We ask at which strain along [001] under uniaxial stress the Fermi velocity of AgTe2Se (I4/mmm) reaches 7.39 ×10⁵ m/s, within 0.03 ×10⁵ m/s, and answer with PBEsol calculations in VASP. Runs are available at -4.5, -3, -1.5 and 0 % and at no other setting.

We start at 0 % and obtain 7.85 ×10⁵ m/s. The opening run at the edge of the range returns a value above the target. That leaves settings on one side only, and −1.5 % comes next, with a result of 7.64 ×10⁵ m/s.

A straight line through the two latest points meets the target near −3.3 %. At −3 %, the closest available setting, we obtain 7.38 ×10⁵ m/s. This is within the tolerance, so the search ends.